The aim was a minimum direct gap of 5.642 eV for GaAl3N4 (Cm), to within 0.010 eV, by adjusting the biaxial strain in the (001) plane. The calculations used GLLB-SC in GPAW. Structural relaxation was carried out separately, with PBEsol, prior to these calculations. It should be said that the calculations are restricted to -2.25, -1.5, -0.75 and 0 %.

At -1.5 %, the calculation gives 5.592 eV.

The value is below the target. Since one point does not indicate the direction, I tried 0 % next, which gave 5.438 eV.

Drawing a straight line through the two most recent points puts the target near -1.99 %, so the next run is at -2.25 %, the closest setting available, and it yields 5.649 eV.

This agrees with 5.642 eV within the tolerance, so no further runs are needed.